There are 10 crystals that contain nickel to choose from, and the one wanted has a density of 7.7 g/cm³, to within 0.3 g/cm³. Its density is found by calculations with PET-OMat-S in UPET 0.3.1, done for one candidate after another.

The mean atomic mass of each candidate is already known and is listed in the table below.

| candidate | structure | mean atomic mass (u) |
|---|---|---|
| CoNiSiGe | Pmc2_1 | 54.59 |
| NbAlNi2 | Heusler | 59.32 |
| YNiIr | Pma2 | 113.27 |
| VFeNi3Pt3 | P-4m2 | 108.51 |
| Ni4Pd3Si | Pm | 72.76 |
| CrNi10W | Cm | 68.56 |
| FeNiPt2 | P2/m | 126.17 |
| MnFe2Ni3 | C2/m | 57.12 |
| CaHfNi4Si4 | C2/m | 56.57 |
| Mn3Cd2Ni3C2 | P4mm | 58.97 |

Earlier results for crystals that contain nickel show that those with a higher mean atomic mass mostly also have a higher density. This was used to guide the choice of candidates.

1. The first candidate is FeNiPt2, and its density comes out as 15.2 g/cm³.
2. The value is too high. The next choice is therefore CaHfNi4Si4, which has a lower mean atomic mass of 56.57 u, and its result is 6.5 g/cm³.
3. The last two results give a straight line. The target lies at a mean atomic mass of about 66.17 u. Of the candidates left, CrNi10W is closest (68.56 u). It gives 10.1 g/cm³.
4. A straight line through the two latest results points to a mean atomic mass near 60.57 u. The remaining candidate closest to this is NbAlNi2 (59.32 u). The calculation yields 7.3 g/cm³.

At this point the search has to end. The results so far, read together with the rule we followed, point to a mean atomic mass somewhere between 59.32 u and 68.56 u, but there is no candidate left to try in that interval. Of the four runs, the one for NbAlNi2 came nearest, giving 7.3 g/cm³.